The Fermi velocity of NbC (rock salt) should reach 8.28 ×10⁵ m/s, within 0.01 ×10⁵ m/s. The pressure needed for this is found from PBEsol calculations in VASP. Calculations are available only at the following settings: 0, 2, 4 and 6 GPa.

At 0 GPa, the first run yields 8.20 ×10⁵ m/s. A value that is too low at an extreme setting leaves one direction open. The search moves to 4 GPa, which gives 8.29 ×10⁵ m/s. With this value inside the tolerance, the search is complete after two runs. Exactly 8.28 ×10⁵ m/s would follow at about 3.56 GPa, by interpolation between the runs.